Among 13 crystals of space group Pmn2_1, we seek a formation energy of -2.51 eV/atom, allowing a deviation of 0.03 eV/atom. Calculations with LDA in SIESTA proceed one candidate at a time.

The table below lists the mean nearest-neighbour distance for every candidate, taken from earlier calculations.

| candidate | mean nearest-neighbour distance (Å) |
|---|---|
| Cd2TeSe | 2.664 |
| Sn2SeS3 | 2.608 |
| TiNiGe2 | 2.428 |
| CoPtSiGe | 2.362 |
| In2SeS | 2.579 |
| Li2CdSiO4 | 1.773 |
| TiCoSiGe | 2.377 |
| Ga2In4Sb3As3 | 2.598 |
| NbHN | 1.975 |
| MgZn2S3 | 2.331 |
| PtIrSi2 | 2.388 |
| NiPtSiGe | 2.351 |
| PtRuSiGe | 2.448 |

Earlier calculations on crystals of space group Pmn2_1 reveal a trend: the crystals with a larger mean nearest-neighbour distance mostly show a higher formation energy as well. The search follows this trend. We take Cd2TeSe first and obtain a formation energy of -0.41 eV/atom. We are above the target and move to Li2CdSiO4, whose mean nearest-neighbour distance of 1.773 Å is smaller. This gives -2.49 eV/atom. Here the result agrees with the target of -2.51 eV/atom, which identifies this crystal as the one sought.